Here 11 crystals of four elements are searched for a longitudinal speed of sound of 4.506 km/s, within 0.100 km/s, with one candidate at a time calculated by PBEsol in VASP.

The table below summarises the volume per atom of the candidates, known from earlier calculations.

| candidate | volume per atom (Å³) |
|---|---|
| Y2Sc2InN5 (C2/m) | 12.744 |
| Mg4TiSnO8 (F-43m) | 10.903 |
| SiGeSn2O8 (P2/m) | 10.373 |
| Na3ScIn2S6 (C2/m) | 20.452 |
| ScAl2InN4 (I-4) | 12.458 |
| Y3ScGa2N6 (C2/m) | 12.200 |
| CdSn2Te2Se (P3m1) | 28.120 |
| InCd2CuS4 (I-42m) | 22.732 |
| GaIn3SbP3 (Amm2) | 26.091 |
| Sc2AlInN4 (C2/m) | 10.850 |
| ScAlGa2Se6 (R3) | 21.708 |

The choice is guided by earlier results for crystals of four elements: in these, a larger volume per atom mostly comes with a lower longitudinal speed of sound.

1. Calculated first, ScAl2InN4 gives 7.651 km/s.
2. Too high a result calls for a larger volume per atom, and InCd2CuS4, with 22.732 Å³, gives 4.463 km/s.

The crystal thus meets the target within the tolerance, and the search ended.